The task is to find the pressure at which Ca4SbBr2N (I-4m2) has a minimum direct gap of 1.43 eV, to within 0.01 eV. Calculations with PBEsol, run in GPAW, are used for this. Calculations are available only at the following settings: 0, 1, 2, 3 and 4 GPa.

We begin at 0 GPa, which yields 1.47 eV.

An extreme setting was used first, and the value it produced is above the target. Because no setting lies further out, the search proceeds inward to 1 GPa, which gives 1.43 eV.

Since this value is within the tolerance, no further run is needed. In total, the search took two runs.